The question was which of these 8 crystals of space group P-31m that contain nitrogen has a Debye temperature of 733.9 K, give or take 10.0 K. I ran the candidates one by one with PBEsol in the unnamed code.

Here is the mean nearest-neighbour distance of each candidate from earlier calculations.

```json
[
  {"candidate": "V6CN2", "mean nearest-neighbour distance (Å)": 1.9743},
  {"candidate": "Mo2N", "mean nearest-neighbour distance (Å)": 2.0590},
  {"candidate": "W2N", "mean nearest-neighbour distance (Å)": 2.0629},
  {"candidate": "Ta2N", "mean nearest-neighbour distance (Å)": 2.1371},
  {"candidate": "Ta6CN2", "mean nearest-neighbour distance (Å)": 2.1505},
  {"candidate": "Cr2N", "mean nearest-neighbour distance (Å)": 1.8999},
  {"candidate": "Nb6CN2", "mean nearest-neighbour distance (Å)": 2.1531},
  {"candidate": "Ti6NO2", "mean nearest-neighbour distance (Å)": 2.0588}
]
```

The choice follows a trend seen for crystals of space group P-31m that contain nitrogen: where the mean nearest-neighbour distance is larger, the Debye temperature is mostly lower. I started with Ta6CN2, which gave 427.7 K. The value was too low, so the next candidate needed a smaller mean nearest-neighbour distance. Cr2N has 1.8999 Å. Its result was 747.3 K. That is too high, so I picked a crystal with a larger mean nearest-neighbour distance: V6CN2, at 1.9743 Å. It gave 729.1 K. This one fits, so I stopped here.